Here we search 12 crystals of four elements for a maximum zone-centre phonon frequency without LO shift of 586.4 cm⁻¹, allowing 20.0 cm⁻¹. The calculations use SevenNet-l3i5 in SevenNet 0.13.0 and treat one candidate at a time. The following table gives the volume per atom for each candidate, as obtained in earlier calculations.

```
candidate           volume per atom (Å³)
Mg4ZrGeO8 (C2/m)                  11.515
TaNbVC3 (I4mm)                    10.735
KLiTa2O6 (Cmmm)                   12.708
La2MgTiO6 (P4/mmm)                12.233
FeCoNi3Pd3 (P-4m2)                12.841
Y2ScInN4 (R3m)                    13.573
Zr3Hf3Ti2O16 (C2)                 11.300
Mg3AlGaO6 (R3m)                   11.150
Al2GaSbAs2 (I-4m2)                26.054
Ca2TiMnO6 (Fm-3m)                 11.275
AlGaAu2O4 (P-3m1)                 12.037
ScInCdO4 (R3m)                    14.230
```

In earlier results for crystals of four elements, crystals whose volume per atom is larger mostly have a maximum zone-centre phonon frequency without LO shift that is lower. This gives us a reasonable order in which to try the candidates.

The first candidate is Al2GaSbAs2, and its maximum zone-centre phonon frequency without LO shift comes out as 351.3 cm⁻¹.

This is too low, so we turn to a crystal with a smaller volume per atom: ScInCdO4, whose volume per atom is 14.230 Å³. It gives 560.4 cm⁻¹.

A linear estimate gives a volume per atom of about 12.760 Å³. Among the remaining candidates, KLiTa2O6 comes closest at 12.708 Å³. It gives 875.7 cm⁻¹.

The last two results give a linear estimate. The target should lie at a volume per atom of about 14.104 Å³. Among those left, Y2ScInN4 is closest at 13.573 Å³. It yields 576.5 cm⁻¹.

Since this falls within the tolerance, this crystal is the answer, found after four runs.